At which pressure does H4CN2O (P-42_1m) have a lattice parameter a of 5.1413 Å? A deviation of up to 0.0200 Å is accepted. The search uses r2SCAN+rVV10 calculations run in VASP. Runs are possible only at the following settings: 0, 2, 4 and 6 GPa.

At 2 GPa, the first run gives 5.2459 Å.

The last result was too high. It follows from physics that pressure usually shortens the lattice parameters. The search accordingly proceeds to 6 GPa. The run gives 5.0453 Å.

A linear estimate from the last two runs gives about 4.1 GPa. The closest setting available is 4 GPa. The run there gives 5.1316 Å.

The tolerance is met. The search concludes with three runs in total.